A target band gap among crystals that contain indium

For a set of 16 crystals that contain indium, the task is to find one with a band gap of 0.4 eV, within 0.1 eV. Candidates are calculated one by one with HSE03 in VASP. All structures used here had first been relaxed with PBEsol.

Below, the table lists the mean atomic mass of each candidate, which is already known.

| candidate | structure | mean atomic mass (u) |
|---|---|---|
| Al2InN3 | Immm | 35 |
| YGaInSb3 | C2/m | 106 |
| AlGaInSb3 | P3m1 | 96 |
| InI3O9 | P6_3 | 49 |
| GaInSe2 | Pmn2_1 | 86 |
| AlInCu2O4 | P-3m1 | 42 |
| GaInP2 | P3m1 | 62 |
| ScInN2 | P4/mmm | 47 |
| GaInCdO4 | R3m | 52 |
| InAs | wurtzite | 95 |
| GaIn2P3 | P3m1 | 65 |
| Al2InAs2P | P3m1 | 58 |
| ScAl2InN4 | Pm | 34 |
| AlInCu2O4 | P2/m | 42 |
| Y2Sc2InN5 | Cm | 45 |
| InTe | I4/mcm | 121 |

Earlier results for crystals that contain indium show that those with a higher mean atomic mass mostly have a smaller band gap. This was used to guide the choice of the next candidate.

1. For the first candidate, Al2InAs2P, the result is 1.5 eV.
2. The result is above the target, so we choose a crystal with a higher mean atomic mass, namely GaInSe2 (86 u). It gives 1.1 eV.
3. This is too high, so a crystal with a higher mean atomic mass is next: YGaInSb3, whose mean atomic mass is 106 u. It gives 0.0 eV.
4. A linear estimate from the last two results points to a mean atomic mass of about 99 u. The closest remaining candidate is AlGaInSb3, with 96 u, which gives 0.4 eV.

This crystal is therefore the one the search was looking for.